To find which of 12 crystals of space group R3 has an effective electron mass of 0.416 mₑ within 0.030 mₑ, I calculated the effective electron mass for one candidate at a time with r2SCAN in VASP 6.6.1. From earlier calculations we already know the band gap of each candidate:

| candidate | band gap (eV) |
|---|---|
| CsZnAs3O6 | 3.404 |
| NaLiTa2O6 | 3.945 |
| AlB5N6 | 5.771 |
| Ge7Te6Se | 0.614 |
| CsHgAs3O6 | 1.899 |
| Si5Ge2SnC4 | 0.822 |
| AlIn3S6 | 1.506 |
| ZnSn2PbO6 | 1.356 |
| AlCoBi2O6 | 1.495 |
| Hf2InCuO6 | 1.383 |
| ScInBi2O6 | 3.377 |
| CsCdAs3O6 | 3.041 |

Among crystals of space group R3, a larger band gap has mostly gone together with a larger effective electron mass in earlier results, and we can use that to pick candidates.

The first candidate is AlCoBi2O6, and its effective electron mass comes out at 0.923 mₑ. We are above the target, so I chose Si5Ge2SnC4, which has a smaller band gap (0.822 eV). The calculation gives 0.368 mₑ. Too low. A larger band gap should help, so ZnSn2PbO6 is next, with a band gap of 1.356 eV, and it gives 0.423 mₑ. So this crystal is the one, found after three runs.